Here we search for the pressure that brings the density of Ga2InP3 (Imm2) to 4.717 g/cm³ within 0.020 g/cm³, using LDA in CP2K 2026.2. Our choice is restricted to 0, 2, 4 and 8 GPa, because these are the only settings at which a run can be done.

We start at 0 GPa and obtain 4.507 g/cm³. The value so far is too low. Since pressure raises the density, the next run uses 2 GPa, which gives 4.612 g/cm³. The linear estimate from the two latest results is about 4.0 GPa. The closest setting to that is 4 GPa, which gives 4.710 g/cm³. Since this lies within the tolerance, we stop here.